# Finding the biaxial strain in the (0001) plane at which Zr (hcp) reaches a given density

At what biaxial strain in the (0001) plane does the density of Zr (hcp) reach 6.448 g/cm³, to within 0.010 g/cm³? We answer this with calculations using r2SCAN in the unnamed plane-wave code. We are restricted to the settings -1, 0, +1 and +2 %, and no other runs can be performed.

The first run, at -1 %, gives 6.525 g/cm³.

So far the value is too high. Since stretching a crystal usually lowers its density, the next setting should lie on the side that corrects this, and we therefore try 0 %, which gives 6.444 g/cm³.

This falls within the tolerance, and with it the search ends after two runs in all.

By interpolation between the runs, the exact target of 6.448 g/cm³ corresponds to about -0.05 %.